**AlB5N6 (Cm): setting the lattice parameter a by pressure**

The question is which pressure brings the lattice parameter a of AlB5N6 (Cm) to 13.839 Å, within 0.010 Å. Calculations with PET-OMAD-S in UPET 0.3.1 answer it. The set of possible settings is limited to 0, 4, 8 and 16 GPa.

At 8 GPa, the first result is 13.789 Å. So far the result is too low. Since pressure usually shortens the lattice parameters, the next setting is 0 GPa. It gave 13.893 Å.

Fitting a straight line to the last two points puts the target at about 4.2 GPa. The run at 4 GPa, the nearest option, gives 13.840 Å. This meets the target of 13.839 Å within the tolerance. The search stops after three runs.